The aim is to find the biaxial strain in the (100) plane that brings the mean nearest-neighbour distance of ZrSnSe4 (P2/m) to 2.698 Å, to within 0.002 Å. Calculations use PBE+D3(BJ) in GPAW. Any run has to use one of -3, -1.5, 0, +1.5 and +3 %.

Starting at 0 %, the calculation yields 2.694 Å.

Next comes +1.5 %, chosen because stretching a crystal usually moves its atoms apart and the value so far is too low. This run gives 2.704 Å. The search ends without a match. Between the neighbouring settings 0 % and +1.5 % the results bracket 2.698 Å, but both miss the tolerance. 0 % comes closest at 2.694 Å. Interpolating linearly, the target would be reached at about +0.6 %.